### Choice of the strain along [1-100] under uniaxial stress for a wanted band gap in LiAlO2 (R-3m)

The task is set for LiAlO2 (R-3m). At which strain along [1-100] under uniaxial stress does its band gap come to 5.992 eV, within 0.010 eV? Calculations with PBE in VASP are used to answer this. Available settings: 0, +0.8, +1.6 and +2.4 %. No other settings can be run.

At +2.4 %, a first value of 5.894 eV is obtained. Too low a value was returned by the first run. That run had been made at an extreme setting. For this reason the remaining candidates all lie on one side, and +1.6 % is taken next. The result is 5.992 eV. The tolerance is met, so no further runs are needed.